The question is at which share of Sc replaced by Al the longitudinal speed of sound of ScN (rock salt) reaches 9.8 km/s, within 0.1 km/s. I answered it with RPBE calculations in VASP. The choice is limited to 0, 25, 50, 75 and 100 %, so any answer has to be one of those.

At 75 % the result is 10.7 km/s.

Too high, but a single run doesn't show the trend. A second run at 25 % gives 9.8 km/s. The result is within the tolerance around the target, which ends the search after two runs.